For TlPbI3 (cubic perovskite), the pressure is sought at which the minimum direct gap equals 0.785 eV within a tolerance of 0.050 eV. The calculations are done with MS2 in GPAW. A run may be performed at each of the settings 0, 2, 4 and 6 GPa, but at no other setting.

A first run is made at 4 GPa. It gives 0.478 eV.

As the value falls short of the target and one point gives no direction, a second calculation is carried out at 0 GPa. It yields 1.220 eV.

Taking the last two runs and assuming a straight line, the target is expected near 2.3 GPa. The nearest possible setting is 2 GPa, and it gives 0.817 eV.

The target is thus met within the tolerance, and the search concludes after three runs.